**Determination of the biaxial strain in the (001) plane at which HfSiC2 (P-4m2) attains a specified mean nearest-neighbour distance**

The biaxial strain in the (001) plane at which the mean nearest-neighbour distance of HfSiC2 (P-4m2) reaches 2.0070 Å, within 0.0020 Å, is sought. It is determined by calculations with PBEsol in Quantum ESPRESSO. No settings other than -2, -1, 0, +1 and +2 % are available for runs.

At 0 %, a value of 1.9919 Å is obtained.
The current value being too low, the next setting is taken on the side indicated by the fact that stretching a crystal usually moves its atoms apart. At +2 %, 2.0068 Å is found.
The target of 2.0070 Å is thus reached within the tolerance, and the search ends here.